# Finding the share of Nb replaced by Ta that gives Nb4As3P (C2) a specified volume per atom

The task is to find the share of Nb replaced by Ta at which the volume per atom of Nb4As3P (C2) reaches 17.12 Å³, within 0.01 Å³. This is answered by calculations with PET-MAD-S 1.6 in UPET. Only the settings 0, 25, 50, 75 and 100 % are available for the runs.

Starting at 75 %, the calculation gives 16.98 Å³. The value is too low, and with only one run the direction is undetermined. The second run, at 100 %, gives 16.90 Å³.

A straight line through the last two runs reaches the target at about 31 %. The nearest available setting is 25 %, which gives 17.12 Å³. This is within the tolerance, and the search ends here.